This search asks which of 16 crystals that contain nitrogen has a band gap of 1.141 eV, within 0.200 eV. We calculate the band gap with RPBE+D3 in GPAW, one candidate at a time. All structures use geometries that PBE+D3(BJ) relaxed beforehand. The following table gives the known mean atomic mass for all candidates.

| candidate | structure | mean atomic mass (u) |
|---|---|---|
| NaLiH8C6N6O8 | P1 | 10.7 |
| AlB5N6 | P-6m2 | 13.8 |
| GaBAsN | P-6m2 | 42.4 |
| AlGa5N6 | P-6m2 | 38.3 |
| AlB5Sb3N3 | C2 | 40.7 |
| AlB5As3N3 | C2 | 29.0 |
| InB5N6 | P3m1 | 21.1 |
| GaB5P2N4 | Amm2 | 20.1 |
| NaH4C3N3O4 | P-1 | 11.3 |
| InBAsN | P-6m2 | 53.6 |
| AlB5N6 | P3m1 | 13.8 |
| AlB5P3N3 | C2 | 18.0 |
| AlBAsN | P-6m2 | 31.7 |
| AlIn5N6 | P-6m2 | 57.1 |
| AlB3N4 | Pmm2 | 14.4 |
| LiH4C3N3O4 | P-1 | 10.2 |

This trend holds for crystals that contain nitrogen in earlier results: as the mean atomic mass gets higher, the band gap mostly gets smaller. It guides which candidate comes next. For InB5N6, the first candidate, the calculation yields 0.000 eV. The result falls short of the target. We pick LiH4C3N3O4, with a lower mean atomic mass of 10.2 u, and obtain 4.717 eV. The last two results, joined by a straight line, point to a mean atomic mass of about 18.5 u. Of the candidates left, AlB5P3N3 lies closest with 18.0 u. It gives 1.221 eV. The result falls within the tolerance of the target, so this crystal is the one sought, found after three runs.